For SiGe (Cm), a mean nearest-neighbour distance of 2.403 Å is wanted, with a tolerance of 0.001 Å. The strain along [100] under uniaxial stress is changed from run to run, and the mean nearest-neighbour distance is calculated each time with PBEsol in CP2K. Runs are restricted to a fixed set of settings, namely -3, -1.5, 0, +1.5 and +3 %.

A value of 2.395 Å is found in the first run, which is made at 0 %.

So far the result is too low. It is known that stretching a crystal usually moves its atoms apart. Accordingly, +3 % is tried next, and 2.405 Å is obtained.

Since the target falls between the values found at 0 % and +3 %, a setting between them is chosen next: +1.5 %. This gives 2.400 Å.

The search ends here without success. Between +1.5 % and +3 % there is no further setting, and the target of 2.403 Å is passed somewhere between their results, yet both lie outside the tolerance. +3 % gives the nearest value, 2.405 Å. Interpolating linearly, about +2.4 % would be needed.

All runs described above are listed in the table below, in the order in which they were made.

| strain (%) | mean nearest-neighbour distance (Å) |
|---|---|
| 0 | 2.395 |
| 3 | 2.405 |
| 1.5 | 2.400 |